The task is to find, among 11 crystals that contain copper, a crystal with a density of 9.091 g/cm³, within 0.300 g/cm³. Candidates are calculated one after another with PET-OMat-S in UPET.

The table below lists the candidates together with their mean atomic mass, which is already known.

```
candidate           mean atomic mass (u)
Co2CuAg3Sn2 (Amm2)                  92.8
AlCu7 (Fm-3m)                       59.0
CuPtIrRu (P4mm)                    138.0
MgCuF4 (Cmmm)                       27.3
Cu3Pt (Cu3Au type)                  96.4
Cu2SiSe3 (Cc)                       65.3
CuAgSnBi (P3m1)                    124.8
Zn2CdCuO4 (Amm2)                    46.3
Cu2IN (C2)                          67.0
CaCuAs (P6_3/mmc)                   59.5
CuPtSn2 (Pnnm)                     124.0
```

Earlier results for crystals that contain copper show that those with a higher mean atomic mass mostly have a higher density. This guides the choice of the next candidate. We begin with AlCu7, which gives 8.086 g/cm³. The result falls short of the target. The next candidate therefore has a higher mean atomic mass: Cu2IN (67.0 u), which gives 5.555 g/cm³. The result for Cu2IN moved away from the target, against the rule of thumb, so the mean atomic mass is not all that counts. The search continues. Since the value lies below the target, Cu3Pt follows, with its higher mean atomic mass of 96.4 u. It yields 12.473 g/cm³. According to a straight line through the last two points, the target lies at a mean atomic mass of about 82.0 u. The remaining candidate closest to this is Co2CuAg3Sn2 (92.8 u), giving 9.330 g/cm³. The result falls within the tolerance, and the search among the crystals stops here after four runs.